### A target transverse speed of sound among crystals that contain fluorine

We calculate the transverse speed of sound of 11 crystals that contain fluorine one by one with PET-OMAD-S in UPET 0.3.1 until one reaches 3.150 km/s within 0.040 km/s. Previous calculations already determine the volume per atom for every candidate, which the table summarises.

| candidate | structure | volume per atom (Å³) |
|---|---|---|
| Rb4I3F | Pm-3m | 44.24 |
| Rb4BrF3 | Pm-3m | 28.55 |
| BaSr3F8 | Pm-3m | 16.78 |
| SrZnAsF | P4/nmm | 18.65 |
| BaCuSF | P4/nmm | 18.35 |
| BaSrF4 | P4/mmm | 17.65 |
| BaPbF4 | P4/mmm | 18.22 |
| BaPb3F8 | Pm-3m | 17.70 |
| GaF3 | R-3c | 11.84 |
| MgPdF6 | R-3 | 12.28 |
| ZnPdF6 | R-3 | 12.29 |

The choice follows a trend from earlier results for crystals that contain fluorine: where the volume per atom is larger, the transverse speed of sound is mostly lower.

The search starts at Rb4BrF3, whose transverse speed of sound is 1.807 km/s. The value falls short of the target, so we move to GaF3, whose volume per atom of 11.84 Å³ is smaller. It gives 3.155 km/s. The result matches the target within the tolerance, which identifies this crystal as the one sought.